Among 10 crystals of space group P31m, a crystal with a band gap of 0.82 eV, within 0.07 eV, was sought. Candidates were calculated one after another with PBE in GPAW. Before the search, the mean nearest-neighbour distance of every candidate was available from earlier work, and these values were tabulated as follows.

```json
[
  {"candidate": "Si3Ge2PbC6", "mean nearest-neighbour distance (Å)": 1.948},
  {"candidate": "Y3ScAl6In2N12", "mean nearest-neighbour distance (Å)": 1.980},
  {"candidate": "ZnHg8Te6S3", "mean nearest-neighbour distance (Å)": 2.681},
  {"candidate": "Al5GaAs6", "mean nearest-neighbour distance (Å)": 2.482},
  {"candidate": "AlIn5N6", "mean nearest-neighbour distance (Å)": 2.062},
  {"candidate": "PtSn2", "mean nearest-neighbour distance (Å)": 2.743},
  {"candidate": "Al3In3SbAs2P3", "mean nearest-neighbour distance (Å)": 2.526},
  {"candidate": "PtBi2", "mean nearest-neighbour distance (Å)": 2.813},
  {"candidate": "NaLi2Ga3Se3S3", "mean nearest-neighbour distance (Å)": 2.594},
  {"candidate": "Si6GeC5", "mean nearest-neighbour distance (Å)": 1.951}
]
```

Earlier results for crystals of space group P31m showed that those with a larger mean nearest-neighbour distance mostly had a smaller band gap, and this guided the choice of candidates.

Starting with Y3ScAl6In2N12, the band gap was found to be 1.82 eV. Since the result was too high, the next candidate was chosen with a larger mean nearest-neighbour distance. This was Al5GaAs6 (2.482 Å), which gave 1.34 eV. The value exceeded the target, and PtSn2, whose mean nearest-neighbour distance of 2.743 Å was larger, was calculated next. It gave 0.00 eV. The last two results, joined by a straight line, pointed to a mean nearest-neighbour distance of about 2.583 Å. The nearest remaining candidate, NaLi2Ga3Se3S3 with 2.594 Å, gave 0.90 eV. From the last two results, a straight line suggested a mean nearest-neighbour distance of about 2.607 Å. Among those left, ZnHg8Te6S3 was nearest at 2.681 Å, and its result was 0.00 eV. The search ended without a match. Based on the results and the rule that guided the search, the wanted crystal should have had a mean nearest-neighbour distance between 2.594 Å and 2.681 Å, but none of the untried candidates fell in that range. The closest result was that of NaLi2Ga3Se3S3, at 0.90 eV.